Tuning the mean nearest-neighbour distance of TiCrAlC (P3m1) by pressure

I ask at which pressure the mean nearest-neighbour distance of TiCrAlC (P3m1) reaches 2.1615 Å, within 0.0010 Å, and answer it with PBEsol calculations in GPAW. I can only run calculations at the following settings: 0, 2, 4 and 6 GPa.

The run at 2 GPa comes first and gives 2.1685 Å. I next try 6 GPa, because the current value is too high and pressure usually brings the atoms closer together. The run gives 2.1554 Å. The linear estimate through the last two points is 4.1 GPa. Taking the nearest available setting, 4 GPa, I obtain 2.1618 Å. This is within the tolerance, so I stop here.